To answer at which biaxial strain in the (110) plane the in-plane stress of CaF2 (fluorite) reaches -2.37 GPa within 0.40 GPa, runs with HSE06 in the unnamed plane-wave code are carried out. Within this work, runs are possible at -3, -1.5, +1.5 and +3 % and at no other settings.

With +1.5 % as the first setting, the result is 2.05 GPa. It is known that more stretching needs more tensile stress. With the present value too high, the next run therefore uses -3 %, which yields -4.95 GPa. According to a linear estimate from the last two runs, the target lies near -1.3 %. The closest available setting, -1.5 %, gives -2.32 GPa. The tolerance is satisfied at this point, which concludes the search.